The target is a volume per atom of 12.3 Å³ for GeSiC2 (P3m1), within 0.1 Å³, and the setting to be found is the share of Ge replaced by Pb. All runs use PBE in GPAW 26.7.0. Calculations can be run only at the following settings: 0, 33.3, 66.7 and 100 %.

A first run at 0 % gives 11.4 Å³. The starting setting sat at the edge of what is available, and the value it produced is too low. That leaves only settings on one side. Running 66.7 % next gives 13.3 Å³. From the last two runs, a linear estimate places the target near 32 %. The run at 33.3 %, the nearest available setting, gives 12.3 Å³. With this result inside the tolerance, the search for 12.3 Å³ is complete after three runs.